### Selecting among crystals of space group C2/m by minimum direct gap

Among 8 crystals of space group C2/m, we want the one whose minimum direct gap lies within 0.1 eV of 0.6 eV. We calculate the minimum direct gap for one candidate at a time with PBE, using Quantum ESPRESSO. Keep in mind that the geometries come from an earlier relaxation with PBE+D3(BJ). The table below gives the known mean atomic mass of each candidate.

```
candidate  mean atomic mass (u)
LiBiBr4                      89
CuSbCl4                      55
CuBiCl4                      69
InSe                         97
LiBiI4                      121
CuAsCl4                      47
InS                          73
Hf2TiS6                      66
```

In earlier results for crystals of space group C2/m, candidates with a higher mean atomic mass mostly showed a larger minimum direct gap. That trend guides the selection here.

We start with LiBiBr4. It gives 2.5 eV. To bring the value down toward the target, we try a lower mean atomic mass. CuSbCl4, at 55 u, gives 0.6 eV. This crystal falls within the tolerance of the target, so the search ends with it.